The task is to find the pressure at which BaNaAgSnSe4 (C2) has a mean nearest-neighbour distance of 2.736 Å, within 0.003 Å, using PBE in the unnamed code. Calculations are available only at the following settings: 0, 1, 2 and 4 GPa.

The run at 1 GPa comes first and gives 2.720 Å. The value so far is too low. Since pressure usually brings the atoms closer together, the next run uses 0 GPa, which gives 2.738 Å. The target of 2.736 Å is thus met within the tolerance, and the search stops here. Between the runs, an interpolated value of exactly 2.736 Å lies at about 0.11 GPa.